# Fermi velocity of CuO (P4_2/mmc) and the strain along [001] under uniaxial stress required for a given value

At what strain along [001] under uniaxial stress does the Fermi velocity of CuO (P4_2/mmc) reach 2.948 ×10⁵ m/s, within 0.005 ×10⁵ m/s? Calculations with PBE+D3 in Quantum ESPRESSO are used to answer this. The calculations start from structures relaxed beforehand with PBE. The settings open to calculation are restricted to -1.2, 0, +1.2 and +2.4 %.

At 0 %, the starting point, the result is 2.983 ×10⁵ m/s.

Since the result is too high and its trend with the setting is not yet known, a further run follows at -1.2 %, with 3.024 ×10⁵ m/s.

From the last two runs, a linear estimate puts the target at about +1.0 %. At +1.2 %, the nearest setting to this, the result is 2.946 ×10⁵ m/s.

This falls within the tolerance of the target, so the search ends.